**Finding the biaxial strain in the (001) plane that gives Ga2O3 (C2/m) a prescribed volume per atom**

The volume per atom of Ga2O3 (C2/m) is to be brought to 10.81 Å³, with a tolerance of 0.04 Å³, by varying the biaxial strain in the (001) plane. All values are obtained from PBE calculations in VASP. Calculations can be carried out at the following settings only: -1.5, 0, +1.5 and +3 %.

A starting value of 11.00 Å³ is obtained at 0 %. The next setting is fixed by the observation that stretching a crystal usually gives it more volume. As the present value is too high, the run is made at -1.5 %. It gives 10.78 Å³.

The required value, 10.81 Å³, is reproduced within the tolerance, and the search is concluded. If the results are interpolated, exactly 10.81 Å³ is expected at about -1.30 %.